Runs with PBEsol in the unnamed plane-wave code determine at which biaxial strain in the (001) plane the density of WMo (Cmme) comes to 15.24 g/cm³, within 0.03 g/cm³. The available settings are limited to -1.6, -0.8, 0, +0.8 and +1.6 %.

The search starts at +1.6 %, with a result of 14.72 g/cm³. The current value is too low. It is known that stretching a crystal usually lowers its density. The next setting is therefore 0 %, giving 14.97 g/cm³. Taking the last two runs as a straight line, the target falls at about -1.73 %. The closest setting available, -1.6 %, yields 15.24 g/cm³. This is within the tolerance. The search is complete after three runs.

Each run described above appears in the following table, in chronological order.

```json
[
  {"strain (%)": 1.6, "density (g/cm³)": 14.72},
  {"strain (%)": 0, "density (g/cm³)": 14.97},
  {"strain (%)": -1.6, "density (g/cm³)": 15.24}
]
```